# Tuning the mean nearest-neighbour distance of Si2N2O (Cmc2_1) by pressure

At what pressure would the mean nearest-neighbour distance of Si2N2O (Cmc2_1) reach 1.664 Å, within 0.001 Å? Calculations with PBEsol in VASP were used to find out. Only a fixed set of settings was available for the simulations: 0, 4, 8 and 12 GPa.

The search began at 0 GPa, which gave 1.671 Å. With the current value too high, the search drew on a basic fact: pressure usually brings the atoms closer together. Following it, the next run was made at 4 GPa and gave 1.664 Å. This result fell within the tolerance, so no further runs were needed. In all, the search took two runs.